InP (zinc blende): pressure needed for a given mean nearest-neighbour distance

InP (zinc blende), mean nearest-neighbour distance. Want 2.500 Å, within 0.004 Å. Will scan pressure. Vashishta calculations in LAMMPS. Settings are limited to 0, 2, 4 and 8 GPa. Other values cannot be run.

Initial setting 0 GPa. Got 2.541 Å. 4 GPa is next, because pressure usually brings the atoms closer together and the value so far is too high. It gives 2.501 Å. This meets the target of 2.500 Å. Done after two runs.